Which of 12 crystals with the Heusler structure that contain tin has a Grüneisen parameter of 2.194, within 0.040? To answer this, the candidates are calculated one at a time with PBEsol in VASP 6.6.1.

Earlier calculations give the formation energy for every candidate. They are listed below.

| candidate | formation energy (eV/atom) |
|---|---|
| LiPd2Sn | −0.664 |
| Ni2AgSn | −0.101 |
| YCu2Sn | −0.404 |
| YAu2Sn | −0.728 |
| LuNi2Sn | −0.544 |
| ZrNi2Sn | −0.566 |
| LiAg2Sn | −0.256 |
| YPd2Sn | −0.897 |
| LuRu2Sn | −0.383 |
| LuPd2Sn | −0.891 |
| LiNi2Sn | −0.298 |
| YAg2Sn | −0.422 |

The choice is guided by earlier results. For crystals with the Heusler structure that contain tin, those with a higher formation energy mostly show a smaller Grüneisen parameter.

First, LuPd2Sn is calculated. The result is 2.814. The value is too high. So the search moves to a higher formation energy. The next candidate is LuNi2Sn (−0.544 eV/atom), which gives 2.284. A straight line through the last two results puts the target at a formation energy of about −0.485 eV/atom. Of the candidates left, YAg2Sn comes nearest, at −0.422 eV/atom. It gives 2.324. This is further from the target than before, although the rule of thumb said otherwise. The case of YAg2Sn shows that the formation energy is not all that counts. The search goes on. Being above the target, this result points to a higher formation energy. LuRu2Sn, with −0.383 eV/atom, was therefore calculated next and gives 1.843. Since this is too low, YCu2Sn is chosen next. Its formation energy, −0.404 eV/atom, is lower. It gives 2.195. That matches the target. No further crystal needs to be checked.